Searching crystals that contain tellurium for a given effective electron mass

This search looks for a crystal with an effective electron mass of 0.44 mₑ, within 0.02 mₑ, among 15 crystals that contain tellurium. The effective electron mass is calculated with r2SCAN in the unnamed code, one candidate at a time. The following table lists the minimum direct gap of each candidate. These values come from earlier calculations.

| candidate | minimum direct gap (eV) |
|---|---|
| MgPb2TeO6 (Fm-3m) | 3.4 |
| GaInCdTe4 (I-4) | 1.5 |
| ZnTeH4N2 (P2_1) | 2.8 |
| Ga2GeTe (I-42d) | 0.7 |
| MgZn2Te2Se (Cm) | 1.5 |
| Cd4Te2SeS (P3m1) | 0.6 |
| MoTeO6 (Cmmm) | 1.4 |
| Mg2Zn4Te3S3 (Cm) | 1.2 |
| Mg2BeCd2Te5 (R3m) | 2.0 |
| YInTeSe (Ima2) | 0.8 |
| LiAuTe (Fddd) | 2.0 |
| AlAuTe2 (I-42d) | 0.7 |
| Cd5Hg2Te6Se (Imm2) | 0.5 |
| Mg4TeS3 (Pm) | 2.7 |
| MgZn2CdTe4 (P-4m2) | 1.7 |

The choice of candidates is guided by earlier results for crystals that contain tellurium. In these, the effective electron mass is mostly larger when the minimum direct gap is larger.

1. The first candidate is MoTeO6. Its effective electron mass comes out as 0.40 mₑ.
2. Since the value is too low, the next crystal needs a larger minimum direct gap. MgZn2CdTe4 has a minimum direct gap of 1.7 eV. Its calculated value is 0.13 mₑ.
3. The result for MgZn2CdTe4 moved away from the target, against the rule of thumb. So the minimum direct gap is not all that counts. The search continues. Since the value is too low, the next crystal needs a larger minimum direct gap. ZnTeH4N2 has a minimum direct gap of 2.8 eV. Its calculated value is 0.44 mₑ.

The target of 0.44 mₑ is met by this crystal. The search stops after three runs.